Which biaxial strain in the (0001) plane brings the minimum direct gap of GaP (wurtzite) to 1.13 eV, within 0.03 eV, was established by successive PBE calculations with VASP. Only the settings 0, +1, +2 and +3 % can be examined, as the runs are restricted to these values.

The first calculation, at 0 %, gives 1.29 eV. With the first run placed at one end of the range of settings and its result too high, the remaining candidates all lay on one side, and the following run, at +2 %, gave 0.96 eV.

A linear estimate based on the two most recent runs places the target near +1.0 %, so the next calculation is made at +1 %, the closest available setting. It yields 1.12 eV. This is close enough to the target of 1.13 eV, and the search ended after three runs.